**Finding the volume per atom that sets the pressure of Au (fcc)**

For Au (fcc) we seek the volume per atom that brings its pressure to 38 GPa, allowing a tolerance of 1 GPa. The calculations are run with HF in the unnamed code. It should be borne in mind that the computations are limited to 15.844, 16.181, 16.518 and 17.529 Å³.

Starting at 17.529 Å³, the result is 18 GPa.

It is known that a smaller volume means a higher pressure. With the present result too low, that points us towards 16.181 Å³, and the calculation there gives 36 GPa.

The last step went the right way but not far enough, so we go further, to 15.844 Å³. This gives 42 GPa.

No available setting meets the tolerance. The target, 38 GPa, falls between the results at the neighbouring settings 15.844 Å³ and 16.181 Å³, and the nearer of them is 16.181 Å³, giving 36 GPa. Interpolating linearly between the two, we would reach the target at roughly 16.07 Å³.

Below, the runs just described are set out in the order in which they were carried out.

```
volume per atom (Å³)  pressure (GPa)
17.529                            18
16.181                            36
15.844                            42
```